Pressure as a control on the density of MgCdCu2O4 (P4mm)

I sought the pressure at which the density of MgCdCu2O4 (P4mm) comes to 5.5 g/cm³ with a tolerance of 0.1 g/cm³, running rev-vdW-DF2 calculations in VASP 6.6.1 at several settings. The available data are limited to the settings 0, 2.5, 5 and 7.5 GPa.

A first calculation at 0 GPa yields 5.1 g/cm³. The value so far is too low. Since pressure raises the density, I move to 5 GPa, which gives 5.8 g/cm³. Drawing a straight line through the two most recent points, I expect the target at about 2.9 GPa. The nearest setting I can use is 2.5 GPa, giving 5.5 g/cm³. This meets the target of 5.5 g/cm³ within the tolerance, which concludes the search.

Every run mentioned above is listed in the next table, in the sequence in which I carried them out.

```
pressure (GPa)  density (g/cm³)
0                           5.1
5                           5.8
2.5                         5.5
```